Which of 11 crystals of space group Cm has an estimated Vickers hardness of 21.3 GPa, within 0.7 GPa? We answer this by calculating the estimated Vickers hardness of one candidate after another with PET-OMAD-S in UPET.

Earlier calculations give the bulk modulus for every candidate, as listed in the following table.

<table>
<tr><th>candidate</th><th>bulk modulus (GPa)</th></tr>
<tr><td>InB7As3P5</td><td>129</td></tr>
<tr><td>GaAlN2</td><td>189</td></tr>
<tr><td>AlIn5As6</td><td>55</td></tr>
<tr><td>Si5SnC2</td><td>112</td></tr>
<tr><td>Al5GaInAs6P</td><td>67</td></tr>
<tr><td>AlGa4As2P3</td><td>73</td></tr>
<tr><td>Ga3SbAsP</td><td>61</td></tr>
<tr><td>Al7InAs3P5</td><td>74</td></tr>
<tr><td>Ge11Sn</td><td>60</td></tr>
<tr><td>AlBN2</td><td>255</td></tr>
<tr><td>AlGaIn2As4</td><td>59</td></tr>
</table>

Earlier results for crystals of space group Cm show that those with a higher bulk modulus mostly have a higher estimated Vickers hardness. This guides the choice of candidates.

We start with Si5SnC2, which gives 9.2 GPa. Being below the target, the result calls for a higher bulk modulus. The next candidate, AlBN2 at 255 GPa, gives 24.9 GPa. Being above the target, the result calls for a lower bulk modulus. The next candidate, GaAlN2 at 189 GPa, gives 16.1 GPa. The results indicate that the wanted crystal should have a bulk modulus between 189 GPa and 255 GPa, in line with the rule used to select candidates. None of the candidates not yet computed lies in this range. The closest value obtained was 24.9 GPa, for AlBN2, with 21.3 GPa as the target. The search comprised three runs in total.